For GePbC2 (P3m1), runs with rev-vdW-DF2 in VASP were used to locate the pressure that gives a lattice parameter c of 25.913 Å ± 0.020 Å. The search is restricted to the computed settings, namely 0, 1, 2 and 4 GPa.

Starting at 0 GPa, the value obtained is 26.175 Å.

As pressure usually shortens the lattice parameters, and the value obtained so far was too high, the search continued with 2 GPa. The result was 25.899 Å.

This value lies within the tolerance of the target, and the search stops after two runs.